## Tuning the maximum zone-centre phonon frequency without LO shift of Li9P2N (R-3m) by biaxial strain in the (10-10) plane

The task is to find the biaxial strain in the (10-10) plane at which Li9P2N (R-3m) has a maximum zone-centre phonon frequency without LO shift of 703 cm⁻¹, within 6 cm⁻¹. The runs use PBEsol in Quantum ESPRESSO. Runs can be made only at -3, -1.5, 0, +1.5 and +3 %. Settings in between cannot be run.

First run: +3 %, giving 623 cm⁻¹. A value that is too low at an end setting leaves one direction open. The search takes that direction. +1.5 % gives 636 cm⁻¹. Not far enough yet. Continuing in the same direction, the run at 0 % gives 665 cm⁻¹. Draw a straight line through the last two results. It meets the target at roughly −2.0 %. Next run: −1.5 %, giving 704 cm⁻¹. At −1.5 % the value is 704 cm⁻¹. The target is met after four runs.